Locating the strain along [001] under uniaxial stress at which B2PN (P-4m2) reaches a target volume per atom

This section describes a search: at which strain along [001] under uniaxial stress does the volume per atom of B2PN (P-4m2) come to 8.740 Å³, within 0.005 Å³? The calculations were done with r2SCAN, using GPAW. Only the settings -1, -0.5, 0, +0.5 and +1 % can be computed, and the search is restricted to these values.

Our starting point is 0 %, which gives 8.712 Å³. The result so far is too low, and stretching a crystal usually gives it more volume. On that basis the search continues with +1 %, which returns 8.765 Å³. A linear estimate from the last two runs puts the target near +0.53 %. We run at +0.5 %, the closest setting available, and get 8.739 Å³. This meets the target of 8.740 Å³ within the tolerance, so no further runs are needed.